Using PBEsol in the unnamed code, candidates from 8 crystals that contain arsenic are calculated one after another to find a transverse speed of sound of 2.96 km/s, within 0.04 km/s. The table below lists the mean atomic mass, already known, for each candidate.

| candidate | mean atomic mass (u) |
|---|---|
| AlGa3Bi2As2 (Cm) | 100.49 |
| AlGa2As3 (I-4m2) | 65.20 |
| Al2CuAsSe2 (I-4m2) | 58.40 |
| MgInAsSe (R3m) | 73.25 |
| GaIn3As4 (Amm2) | 89.23 |
| Al7As6P (R3m) | 47.81 |
| MgBeGe2As4 (I-4) | 59.78 |
| Ga3As2P (P3m1) | 65.00 |

For crystals that contain arsenic, earlier results point to a link: a higher mean atomic mass usually comes with a lower transverse speed of sound. The search uses this as a guide.

For GaIn3As4, the first candidate, the transverse speed of sound comes out as 2.28 km/s. Too low. Next comes Ga3As2P, whose mean atomic mass is lower, at 65.00 u, and its result is 3.06 km/s. The last two results, joined by a straight line, point to a mean atomic mass near 68.11 u. Next is AlGa2As3, whose mean atomic mass of 65.20 u is closest, and it gives 2.96 km/s. That value lies close enough to 2.96 km/s, and this crystal ends the search after three runs.